# Finding the share of Ga replaced by In at which GaAs (zinc blende) reaches a target mean nearest-neighbour distance

We want the share of Ga replaced by In at which GaAs (zinc blende) has a mean nearest-neighbour distance of 2.53 Å. A tolerance of 0.01 Å is allowed. The runs use PBE in VASP. Only 0, 25, 50, 75 and 100 % can be used as settings.

At 50 %, the first run gives 2.55 Å. Too high. With one point the direction is unclear. A second run at 75 % gives 2.58 Å. From the last two runs, a linear estimate gives about 33 %. The closest setting we can use is 25 %. This gives 2.52 Å. This is within the tolerance. The search ends after three runs.